This entry searches 9 crystals that contain beryllium for a band gap of 10.752 eV, allowing a deviation of 0.200 eV. Each candidate is calculated separately with HSE06@PBE in GPAW 26.7.0. The crystal structures had previously been relaxed with r2SCAN, and these calculations were made on the relaxed structures. Known in advance for all candidates is the mean atomic mass, as listed here:

| candidate | mean atomic mass (u) |
|---|---|
| BeTeO4 (I-4) | 33 |
| KBe2BBr2O3 (R32) | 31 |
| K4BeAsP (R3m) | 39 |
| Be7HgTe8 (Pm) | 80 |
| ZnBeHgTe3 (Cm) | 110 |
| Be3Cd3SeS5 (P3m1) | 50 |
| Mg3ZnBe2Cd2S8 (P2) | 40 |
| ZnBeCdHgS4 (Cm) | 64 |
| BeF2 (P3_121) | 16 |

For crystals that contain beryllium, previous results indicate that the band gap is mostly smaller where the mean atomic mass is higher. The choice of the next candidate is based on this trend. ZnBeCdHgS4 is calculated first and gives 1.769 eV. As the result falls short of the target, the next candidate should have a lower mean atomic mass. KBe2BBr2O3, with 31 u, gives 6.020 eV. A lower mean atomic mass is called for, as the last value was too low. For BeF2, with a mean atomic mass of 16 u, the calculation gives 10.868 eV. Its value lies within the tolerance, and this crystal is accordingly the one that was sought. The search required three runs.